Which of 13 films that contain oxygen has a band gap of 5.2 eV, within 0.2 eV? The band gap is calculated for one candidate at a time, with PBE in VASP 6.6.1. Each candidate has a known mean nearest-neighbour distance. These values come from earlier calculations and are listed below.

| candidate | crystal structure | film | mean nearest-neighbour distance (Å) |
|---|---|---|---|
| CaSO4(110) | F-43m | 6.0 Å | 1.61 |
| NaCoO2(11-20) | R-3m | 4.4 Å | 1.98 |
| LuNbO4(001) | P2/c | 5.2 Å | 1.92 |
| HfWO4(100) | Cmmm | 10.2 Å | 1.98 |
| ZnAg2SnO4(010) | C2/m | 4.8 Å | 2.01 |
| Si3GeO8(001) | Immm | 9.2 Å | 1.77 |
| AlInO3(10-10) | P6_3/mmc | 8.5 Å | 1.92 |
| MgSiO3(100) | C2/m | 18.8 Å | 1.72 |
| CuScO2(11-20) | P6_3/mmc | 8.1 Å | 1.90 |
| TiGeO4(100) | Cmmm | 16.2 Å | 1.89 |
| SiO2(100) | P4_2/mnm | 4.2 Å | 1.70 |
| Sr2MnO4(001) | I4/mmm | 18.8 Å | 2.11 |
| NbO2(110) | I4_1/a | 6.9 Å | 1.94 |

For films that contain oxygen, earlier results help. When the mean nearest-neighbour distance is larger, the band gap is mostly smaller. The choice follows this trend.

The first candidate is SiO2(100). Its band gap comes out at 4.6 eV.

This falls short. A smaller mean nearest-neighbour distance should help, so CaSO4(110) is tried. Its mean nearest-neighbour distance is 1.61 Å, its result 5.1 eV.

The result matches 5.2 eV within the tolerance. The search among the crystals stops here.